## Tuning the density of Ta2C (CdI2 type) through the pressure

To find the pressure at which Ta2C (CdI2 type) attains a density of 15.68 g/cm³, within 0.06 g/cm³, we performed a series of PET-MAD-S 1.6 calculations with UPET. Since runs are possible only at 0, 5, 10, 15 and 20 GPa, the answer is restricted to these values.

An initial calculation at 0 GPa yields 14.97 g/cm³.

It is known that pressure raises the density. As the current result was too low, this pointed to 10 GPa as the next setting, and the run there gave 15.58 g/cm³.

Although the change went the right way, it was too small, and the next calculation was therefore made further on, at 15 GPa. It yields 15.87 g/cm³.

The search closed without success. Of the two adjacent settings 10 GPa and 15 GPa, whose results enclose the target of 15.68 g/cm³, 10 GPa comes nearer with 15.58 g/cm³, but still lies outside the tolerance, as does the other. Interpolating linearly between them gives about 11.7 GPa for the target.